At what biaxial strain in the (0001) plane is the density of ScFeBi2O6 (R3) equal to 7.682 g/cm³, within 0.008 g/cm³? We answer with CHGNet 0.3.0 runs in the chgnet package. Only the settings -1, -0.5, 0, +0.5 and +1 % can be used for runs.

At 0 %, the first run gives 7.596 g/cm³.

So far the result is too low, and stretching a crystal usually lowers its density. This points to -1 %, which gives 7.682 g/cm³.

This lies within the tolerance, so the search ends after two runs.